We look for the biaxial strain in the (001) plane that brings the minimum direct gap of MgSiO3 (C2/c) to 5.52 eV, within 0.01 eV, calculating each setting with r2SCAN+rVV10 in VASP. The geometries were taken from an earlier relaxation with r2SCAN. Only the settings -3, -1.5, 0, +1.5 and +3 % are available, so the search is limited to these values.

At 0 %, the first result is 5.57 eV.

That is too high. One run does not show which way to go, so a second run follows at −1.5 %. It gives 5.60 eV.

Following a straight line through the two latest results, the target should lie near +2.5 %. The run at +3 %, the nearest setting, gives 5.46 eV.

From the last two runs, a linear estimate points to +1.1 %. Rounding to the nearest available setting, we run at +1.5 % and obtain 5.52 eV.

The result matches the target within the tolerance, so we stop here.

All runs so far are collected in the following table, in chronological order.

| strain (%) | minimum direct gap (eV) |
|---|---|
| 0 | 5.57 |
| −1.5 | 5.60 |
| 3 | 5.46 |
| 1.5 | 5.52 |